Which of 16 crystals of space group R3m that contain sulfur has a density of 4.820 g/cm³, within 0.100 g/cm³? We calculate the density one candidate at a time with MACE-MPA-0 in MACE.

For guidance, the mean atomic mass of each candidate is listed:

```
candidate  mean atomic mass (u)
GdAgS2                       82
CoAgSO                       54
Al4Cd2S7O                    41
Hg5Se2S3                    126
MgZn4S5                      45
ZnCdSeS                      72
CdHgS2                       94
AlAgSeS                      61
InAuTeS                     118
CrTlS2                       80
Zn3CdS4                      55
AgGaS2                       60
Cd2SeS                       84
TlCdSbS                     118
LaFeS3                       58
Mg4Se3S                      46
```

Among crystals of space group R3m that contain sulfur, a higher mean atomic mass has mostly gone with a higher density in earlier results, and this guides the search. The calculation begins with LaFeS3 and yields 4.716 g/cm³. Since the value lies below the target, we turn to AlAgSeS, whose mean atomic mass is higher at 61 u. It gives 4.220 g/cm³. Contrary to the rule of thumb, AlAgSeS moved the result away from the target. The mean atomic mass alone does not decide, and the search goes on. To raise the result, the next candidate has a higher mean atomic mass: ZnCdSeS at 72 u, yielding 4.826 g/cm³. With this result, the crystal matching 4.820 g/cm³ is found.